# On the strain along [001] under uniaxial stress required for a given uniaxial stress of Sn2Bi2O7 (Fd-3m)

This problem asks for the strain along [001] under uniaxial stress that brings the uniaxial stress of Sn2Bi2O7 (Fd-3m) to 2.163 GPa, within 0.400 GPa. Each run is a MACE-MPA-0 calculation in MACE. Runs are possible at -2, -1, +1 and +2 %, and at no intermediate or other setting.

The first run, at -1 %, gives -2.020 GPa. The result so far is too low, and since more stretching needs more tensile stress, the setting +2 % is the appropriate next step. It gives 3.927 GPa. A linear estimate from the last two results places the target at about +1.1 %. The closest setting available, +1 %, gives 1.983 GPa. The result agrees with the target of 2.163 GPa within the tolerance, so the search is complete after three runs.